To establish the share of P replaced by N at which the transverse speed of sound of ZrP (rock salt) equaled 4.233 km/s to within 0.050 km/s, a series of PET-OMAD-S calculations was run in UPET. Only the settings 0, 25, 75 and 100 % were available for the calculations.

The search began at 75 %, which gave 3.936 km/s.

As the value lay below the target and its dependence on the setting was not yet known, a second point at 100 % was calculated. It gave 4.251 km/s. The target of 4.233 km/s was thus met within the tolerance, and no further runs were made.